## Searching silicon-doped crystals that contain nitrogen for a crystal with a wanted change in volume per atom

Using Quantum ESPRESSO 7.5 with PBE, we calculate the change in volume per atom of 8 silicon-doped crystals that contain nitrogen, one at a time, until one reaches 6.03 % within 0.20 %.

We start from the distance to the site's neighbours of the candidates, as found in earlier calculations.

```
candidate   crystal structure                      defect  mean distance to neighbours (Å)
Ga3InN4                  P3m1  Si-doped, cell of 32 atoms                            1.825
Sc3GaN4                  Pmm2  Si-doped, cell of 32 atoms                            2.007
AlIn3N4                  P3m1  Si-doped, cell of 32 atoms                            1.876
GaN                  wurtzite  Si-doped, cell of 36 atoms                            2.265
Ca2HN                   P-3m1  Si-doped, cell of 36 atoms                            2.723
Ga3AlN4                    Pm  Si-doped, cell of 32 atoms                            2.271
Y2ScInN4                 Pmmm  Si-doped, cell of 32 atoms                            2.633
Al3GaIn2N6               P31m  Si-doped, cell of 36 atoms                            1.827
```

For silicon-doped crystals that contain nitrogen, earlier results suggest that the change in volume per atom is mostly larger where the distance to the site's neighbours is larger, and the search follows this trend.

Starting with Si-doped GaN, we obtain a change in volume per atom of 4.32 %.

The result is below the target. Next is Si-doped Ga3AlN4, with a larger distance to the site's neighbours of 2.271 Å, giving 4.81 %.

The value is too low, and Si-doped Y2ScInN4, having a larger distance to the site's neighbours of 2.633 Å, is therefore examined. It gives 5.66 %.

Since the value falls short, we try Si-doped Ca2HN, whose distance to the site's neighbours is larger at 2.723 Å. It gives 6.13 %.

This crystal is the one we were looking for, and the search ends here after four runs.